Calculations with LDA in CP2K 2026.2 are used to locate the biaxial strain in the (0001) plane at which the mean nearest-neighbour distance of KAgBr2 (P-3m1) equals 2.9218 Å to within 0.0010 Å. Runs are available only at -1.5, -0.75, 0, +0.75 and +1.5 %.

The search starts at +0.75 %, where the value is 2.9295 Å.

The current value is too high, and stretching a crystal usually moves its atoms apart. This points to 0 % as the next setting. It gives 2.9219 Å. The search is complete after two runs, since this value is within the tolerance.